Take 8 films that contain nitrogen. We're looking for a band gap of 1.151 eV, to within 0.050 eV. We compute one candidate at a time, with PBEsol in VASP 6.6.1. We already know the mean nearest-neighbour distance of each candidate from earlier calculations. Here they are.

| candidate | crystal structure | film | mean nearest-neighbour distance (Å) |
|---|---|---|---|
| NbNO(100) | I4_1md | 7.8 Å | 1.914 |
| Zr4CN3(010) | C2/m | 4.9 Å | 2.216 |
| B3PN2(11-20) | P3m1 | 5.5 Å | 1.512 |
| AlGaInN3(11-20) | P3m1 | 9.8 Å | 1.914 |
| Ta3N5(001) | – | 10 Å, Ta at the surface | 1.950 |
| ZrHfTiN3(010) | Imm2 | 8.9 Å | 2.127 |
| AlGa2N3(11-20) | P3m1 | 4.7 Å | 1.847 |
| AlGa4N5(100) | I-4 | 14.1 Å | 1.892 |

Earlier results for films that contain nitrogen show a pattern. Those with a larger mean nearest-neighbour distance mostly have a smaller band gap. We use that to pick the next candidate.

For Zr4CN3(010), the band gap is 0.000 eV. That's our starting point. That's below the target. We go for a smaller mean nearest-neighbour distance: AlGa2N3(11-20), with 1.847 Å. Result: 1.365 eV. Too high. So next we want a larger mean nearest-neighbour distance. That's NbNO(100), at 1.914 Å. It gives 1.447 eV. With NbNO(100) we drifted away from the target. So there's more to it than the mean nearest-neighbour distance. Let's continue. Since the value is too high, the next crystal needs a larger mean nearest-neighbour distance. Ta3N5(001) has a mean nearest-neighbour distance of 1.950 Å. Its calculated value is 1.152 eV. That matches 1.151 eV. This is the one. It took four runs.